For Rb2SnBr6 (Fm-3m), the aim is a band gap of 1.158 eV within 0.006 eV. The biaxial strain in the (110) plane is varied, and each setting is calculated with PBEsol in VASP. The available settings for this search are -1.5, 0, +1.5 and +3 %, so the answer has to be taken from these alone.

A first calculation at -1.5 % gives a value of 1.041 eV. With the first run at the extreme setting and its value too low, there is no room to move outward. The search proceeds with +1.5 % and obtains 1.139 eV. The direction was right and the step too short. A run further on, at +3 %, gives 1.160 eV. This is within the tolerance, and the search ends with three runs in total.